Goal: a band gap of 1.452 eV (tolerance 0.090 eV) among 8 crystals that contain sulfur. Method: PBE0 in Quantum ESPRESSO, one candidate per run. I took the structures from an earlier relaxation at the r2SCAN level.

Below, each candidate is shown with its mean atomic mass, known in advance.

| candidate | mean atomic mass (u) |
|---|---|
| KNaAg4S3 (Cm) | 66 |
| FeS2 (Pnnm) | 40 |
| RuS2 (Pnnm) | 55 |
| OsS2 (Pnnm) | 85 |
| MgScS2I (I-4m2) | 52 |
| K2Ag4S3 (C2/m) | 67 |
| LaScB2S6 (R-3) | 40 |
| ZrTiS4 (C2/m) | 45 |

Earlier results for crystals that contain sulfur link the two properties: a higher mean atomic mass mostly means a smaller band gap. I pick the candidate accordingly.

1. I began with ZrTiS4, whose band gap I calculated as 1.740 eV.
2. Since the value exceeds the target, I took RuS2, whose mean atomic mass is higher at 55 u. The result was 2.347 eV.
3. Contrary to the rule of thumb, RuS2 lies further from the target. The mean atomic mass is evidently not all that counts, and I went on with further candidates. To bring the value down, I picked K2Ag4S3, with a higher mean atomic mass (67 u), and got 1.563 eV.
4. To bring the value down, I picked OsS2, with a higher mean atomic mass (85 u), and got 1.512 eV.

With this result inside the tolerance, I have found the crystal, after four runs.